## Search over thickness of a film with (100) faces for a target work function of Zr3Ga2 (P4/mbm)

Wanted is the thickness of a film with (100) faces at which the work function of Zr3Ga2 (P4/mbm) comes to 3.749 eV, give or take 0.005 eV. The answer comes from calculations with PBEsol in GPAW. The available settings are limited to 3.6, 7.3, 10.9 and 14.5 Å.

At 3.6 Å, the first calculation gives 3.876 eV.

The first run used a setting at one end of the range. Its value was too high. Only settings on one side remain. The next run uses 7.3 Å. It gives 3.782 eV.

The value moved the right way but is still short of the target. Going on to 10.9 Å gives 3.749 eV.

The result is close enough to the target. No further runs are needed.